At which thickness of a film with (001) faces does the electron affinity of SrS (rock salt) reach 1.64 eV, within 0.01 eV? HSE06 calculations in Quantum ESPRESSO answer this. Geometries come from an earlier relaxation with r2SCAN. Only 9, 12, 14.9 and 17.9 Å are available as settings for the runs.

A first calculation at 9 Å yields 1.52 eV. Since the first run, at an extreme setting, came out too low, the search can only move in one direction. 12 Å is next and yields 1.61 eV.

The value moved toward the target without reaching it. Going further, to 14.9 Å, gives 1.64 eV. The result is close enough to 1.64 eV, and the search ends here.